Selecting among crystals that contain gold by maximum atomic spin moment

The question here is which of 12 crystals that contain gold has a maximum atomic spin moment of 1.59 μB, within 0.10 μB, with the maximum atomic spin moment calculated for one candidate at a time at the PBE level in Quantum ESPRESSO. For each of the candidates, the density of states near the Fermi level has already been calculated in earlier work, and these values are collected in the table below.

```
candidate   structure  DOS within 0.2 eV of the Fermi level (states/eV per atom)
Fe2Co3Au3       P-4m2                                                       0.82
MnAu        CsCl type                                                       0.56
ZrInFeAu         P4mm                                                       0.57
Ni2Au            C2/m                                                       1.55
FeAu7           Im-3m                                                       0.82
Rb4CoAuC4       P-3m1                                                       0.47
V6AuSi           Pm-3                                                       1.53
CoAuPb4          I422                                                       0.84
Ni5Au2           C2/m                                                       1.74
NiAu          WC type                                                       1.43
Mn2CuAuAs2      P-4m2                                                       0.46
MnAlAu2       Heusler                                                       0.41
```

The choice of candidates was guided by earlier results for crystals that contain gold, in which a higher density of states near the Fermi level is mostly accompanied by a smaller maximum atomic spin moment.

Beginning with MnAu, one obtains a maximum atomic spin moment of 3.98 μB.

The value lies above the target, which points to a candidate whose density of states near the Fermi level is higher. For V6AuSi, with 1.53 states/eV per atom, the result is 0.24 μB.

Too low a result leads next to CoAuPb4, whose density of states near the Fermi level of 0.84 states/eV per atom is lower, and the calculation gives 1.57 μB.

This crystal is therefore the one that was sought, and the search ended there.